Calculations with WC, performed in GPAW 26.7.0, are used to determine the thickness of a film with (100) faces at which TiO2 (rutile) attains an ionisation energy of 7.79 eV, to within 0.02 eV. Relaxation of the crystal structures was carried out in advance with PBE. The set of settings at which calculations were possible is limited to 4.6, 7, 9.3 and 11.6 Å.

Calculated at 9.3 Å, the value is 7.70 eV.

The result falls short of the target, but one run alone does not show which way to move. A second run at 11.6 Å gives 7.64 eV.

The change took the value further from the target. Reversing direction, a run at 7 Å gives 7.78 eV.

With this result inside the tolerance, the search is complete after three runs.